Worked solution: matching the mean nearest-neighbour distance of MoP (WC type) by choice of pressure

Here I determine the pressure at which MoP (WC type) reaches a mean nearest-neighbour distance of 2.4208 Å, within 0.0010 Å, by calculation with LDA in CP2K. The settings available to me are 0, 2.5, 5 and 10 GPa, and nothing in between.

My first calculation is at 0 GPa, and the result is 2.4286 Å. With the value too high, I use the fact that pressure usually brings the atoms closer together and pick 2.5 GPa next. This gives 2.4209 Å. I am now within the tolerance of the target and stop after two runs.